# A screen of sheets that contain carbon for a chosen band gap

We search 12 sheets that contain carbon for one with a band gap of 1.33 eV to within 0.06 eV, running PBE calculations in CP2K one candidate at a time. From earlier calculations we already know the mean nearest-neighbour distance of each candidate:

\begin{tabular}{lr}
\hline
candidate & mean nearest-neighbour distance (Å) \\
\hline
Nb2CO2 & 2.1250 \\
Si5C3 & 1.8597 \\
InBCO & 1.9029 \\
GeC & 1.8748 \\
ScBCO & 1.8330 \\
V2CO2 & 1.9784 \\
SnC & 2.0815 \\
GaBCO & 1.7708 \\
La2CIBrN & 2.3054 \\
Sc4CCl4O & 2.3987 \\
GeSn3C4 & 1.9743 \\
Y2C2IBr & 2.2181 \\
\hline
\end{tabular}

Earlier results give us a hint for sheets that contain carbon. Those whose mean nearest-neighbour distance is larger mostly have a band gap that is smaller, so we pick candidates with that in mind.

1. For V2CO2, the first candidate, we obtain 0.00 eV.
2. With the result below the target, the next choice is GaBCO, which has a smaller mean nearest-neighbour distance of 1.7708 Å. Its result is 1.36 eV.

This is close enough, so the search ends with this crystal after two runs.